For BP (zinc blende), we search for the share of B replaced by Al that brings the maximum zone-centre vibration frequency to 720.03 cm⁻¹, accepting any result within 20.00 cm⁻¹. All runs use PBEsol in VASP 6.6.1. Runs are available at 0, 33.3, 66.7 and 100 % and at no other settings.

At 66.7 %, the starting point, the calculation yields 678.79 cm⁻¹. That is below the target. To learn which way to go we need a second point, and at 33.3 % the result is 732.68 cm⁻¹.

That is within the tolerance, and the search stops here, after two runs in total. Interpolation between the runs puts the setting for 720.03 cm⁻¹ itself at about 41.1 %.